My goal was to find, among 16 crystals of four elements, one whose effective electron mass comes to 0.78 mₑ within 0.03 mₑ. I ran WC calculations in SIESTA 5.4.2 for one candidate at a time.

The table below lists the band gap of each candidate, which I took from earlier calculations.

| candidate | structure | band gap (eV) |
|---|---|---|
| Mg3HgTe2S2 | P3m1 | 0.7 |
| AlGaAg2S4 | I-4 | 1.5 |
| Sr2LaTaO6 | Pmm2 | 2.4 |
| MgZnCdS3 | P3m1 | 1.8 |
| Zn4TeSe2S | Pmm2 | 0.9 |
| CaMgHN | I-4m2 | 1.3 |
| CsHfTlF6 | P3m1 | 5.8 |
| Na2Mg2CS | P4mm | 0.6 |
| Ag6AsPO6 | R3 | 1.6 |
| AlGa2As2P | P3m1 | 1.0 |
| CaMgNF | I-4m2 | 0.7 |
| Mg3Hg2SeS4 | R3m | 0.3 |
| Be3Cd3Se5S | P3m1 | 0.9 |
| GaIn2BiO6 | R3 | 1.5 |
| Zr2HfTiO8 | C222 | 2.9 |
| MgZnGeO4 | Cm | 1.4 |

Earlier results for crystals of four elements show that those with a larger band gap mostly have a larger effective electron mass, so I used that to guide my choice. I started with AlGa2As2P, whose effective electron mass came out at 0.06 mₑ. That was too low. I tried Zr2HfTiO8 next, with a band gap of 2.9 eV, which is larger, and found 0.78 mₑ. That makes this the crystal I was after, matching 0.78 mₑ closely enough.